We used the chgnet package with CHGNet 0.3.0 to work out which pressure gave ScPb2SbO6 (P4/mmm) a change in volume per atom of -1.292 %, allowing 0.200 % either way. Only the settings 2, 4, 6 and 8 GPa are admissible for the calculations.

We started at 6 GPa and got -3.588 %. The value so far was too low. One point could not tell us the direction, so a second run at 8 GPa was needed, and it gave -4.695 %.

We drew a straight line through the last two points, which hit the target near 1.9 GPa. We ran at 2 GPa, the closest setting we had, and got -1.345 %. That was within the tolerance, so we stopped there.